### Ga3InO6 (Cm): the share of Ga replaced by Al that gives a wanted volume per atom

Using VASP and PBE, we sought the share of Ga replaced by Al at which the volume per atom of Ga3InO6 (Cm) comes to 10.88 Å³, with a tolerance of 0.05 Å³. No setting other than 0, 33.3, 66.7 and 100 % can be run.

The run at 0 % comes first and gives 11.92 Å³.

Since the first run was already at an end of the range and came out too high, all remaining settings lie on one side. 66.7 % is next and gives 11.31 Å³.

Continuing in the same direction to 100 % gives 10.89 Å³, since the last step was not enough.

That is within tolerance, so no further run is needed. The search took three runs.

The full sequence of runs is given below.

```
share replaced (%)  volume per atom (Å³)
0                                  11.92
66.7                               11.31
100                                10.89
```